Target: a volume per atom of 22.47 Å³ ± 0.05 Å³ for CuCl2 (Pnnm). The setting varied is biaxial strain in the (010) plane, and each run is a rev-vdW-DF2 calculation in VASP 6.6.1. The available settings are limited to -3, -2, -1 and 0 %.

The search begins at 0 %, which yields 22.59 Å³.

The value so far is too high. Since stretching a crystal usually gives it more volume, the next run used -1 %, which gave 22.36 Å³.

Between the neighbouring settings -1 % and 0 % the result passes through 22.47 Å³, but no available setting lands within the tolerance. The best is -1 %, which gave 22.36 Å³. By linear interpolation the target would be reached at about -0.5 %.